The ionisation energy of films with (100) faces that contain phosphorus and a search for a set value

The task is to find, among 14 films with (100) faces that contain phosphorus, a crystal whose ionisation energy is 5.91 eV within 0.08 eV. Each candidate is calculated in turn with r2SCAN, using VASP 6.6.1.

Previous calculations supply the band gap for all candidates. They are collected in the following table.

```
candidate       crystal structure    film  band gap (eV)
Ba2Sr2P2O(100)             I4/mmm   4.8 Å          0.941
Al2AsP(100)                Pmn2_1   9.8 Å          2.121
AlGa2P3(100)                   C2  17.3 Å          1.441
B3P2N(100)                   Imm2   6.0 Å          1.262
In5Sb3P2(100)                Imm2   4.4 Å          1.637
BiPO4(100)                   Cmcm  10.5 Å          3.688
BaZn2P2(100)               I4/mmm   5.9 Å          0.314
Ga5As3P2(100)                Imm2   3.9 Å          2.011
Ga3As2P(100)                I-4m2  10.0 Å          1.079
BeCdSn2P4(100)                I-4   5.7 Å          1.157
Al2PN(100)                  P-4m2  12.4 Å          0.972
In3As2P(100)                I-4m2   4.3 Å          1.810
In5As4P(100)                I-4m2   4.3 Å          1.837
AlGa4P5(100)                 Imm2   3.9 Å          2.306
```

Earlier results for films with (100) faces that contain phosphorus show that those with a larger band gap mostly have a higher ionisation energy. This guides the choice of the next candidate. For the first candidate, In3As2P(100), the result is 5.33 eV. This is too low, so the next candidate has a larger band gap: Al2AsP(100), at 2.121 eV. It gives 5.87 eV. Al2AsP(100) meets the target with 5.87 eV.